Finding a crystal with a target minimum direct gap among crystals of space group C2/m

We search among 13 crystals of space group C2/m for a crystal with a minimum direct gap of 3.77 eV, within 0.10 eV. We calculate the minimum direct gap for one candidate at a time with PBEsol in FLEUR MaX-R8.1. We relax all crystal structures with HSE06 before these calculations. The following table gives the known mean atomic mass of each candidate.

| candidate | mean atomic mass (u) |
|---|---|
| Ba2TaBiO6 | 76.1 |
| Sr2AgAuO4 | 68.0 |
| Ta2O5 | 63.1 |
| Sc2Se3 | 65.4 |
| Sc2O3 | 27.6 |
| Sr2CuAuO4 | 62.5 |
| La2ScAlO6 | 44.6 |
| Ba2Sn3O8 | 58.4 |
| KTlO | 86.5 |
| Lu2ScAlO6 | 51.8 |
| Ba2LaTaO6 | 69.1 |
| Ba2YTaO6 | 64.1 |
| SiO2 | 20.0 |

The choice of candidates follows a trend seen in earlier results for crystals of space group C2/m. In these, a higher mean atomic mass usually comes with a smaller minimum direct gap.

1. Our first calculation, for SiO2, gives 6.02 eV.
2. The value exceeds the target. We therefore choose Lu2ScAlO6, whose mean atomic mass is higher at 51.8 u, and obtain 3.83 eV.

With this result inside the tolerance, the search identifies this crystal and concludes after two runs.